# Matching a required band gap of SiGe3 (R3m) through the thickness of a hydrogen-capped film with (11-20) faces

The question was at which thickness of a hydrogen-capped film with (11-20) faces SiGe3 (R3m) would have a band gap of 1.75 eV, to within 0.03 eV. Calculations with HSE06@PBE in GPAW 26.7.0 were used to answer it. The crystal structures used here had been relaxed beforehand with PBE. Because runs were possible at 6, 8, 10 and 12 Å only, the search was restricted to this set of settings.

The first setting tried was 6 Å, and the result was 2.01 eV. With the first result too high at the outermost setting, only one direction was left to search. I then ran 10 Å, and it gave 1.47 eV. With the target between the results at 6 Å and 10 Å, the next setting was 8 Å, between those two. The run gave 1.73 eV. This was within the tolerance of the target, so the search ended.